Which of 11 crystals that contain yttrium has a Debye temperature of 799.12 K, within 20.00 K? The Debye temperature is calculated with PBEsol in VASP, one candidate at a time. The mean atomic mass is already known for every candidate:

| candidate | structure | mean atomic mass (u) |
|---|---|---|
| Y3GaN4 | P-4m2 | 49.1 |
| Y3ScSb4 | Pm-3m | 99.8 |
| YAsO4 | I4_1/a | 38.0 |
| YScTa2O8 | P1 | 52.0 |
| Y2VAsO8 | I-4m2 | 36.0 |
| YSb | rock salt | 105.3 |
| YAlO3 | cubic perovskite | 32.8 |
| YSc3B8 | P6/mmm | 25.9 |
| YInO3 | R3c | 50.3 |
| Y2ScInN4 | P2/m | 49.2 |
| Na3CaYS4 | P-43m | 36.2 |

For crystals that contain yttrium, earlier results show mean atomic mass and Debye temperature mostly moving in opposite directions. A higher mean atomic mass therefore points to a lower Debye temperature.

For Y2VAsO8, the first candidate, the Debye temperature comes out as 486.17 K. A lower mean atomic mass should raise the result, so YSc3B8 (25.9 u) follows and gives 1007.11 K. A linear estimate gives a mean atomic mass of about 29.9 u for the target. Among those left, YAlO3 with 32.8 u is closest, and its value is 797.12 K. This crystal fits the target, and no further candidates are needed.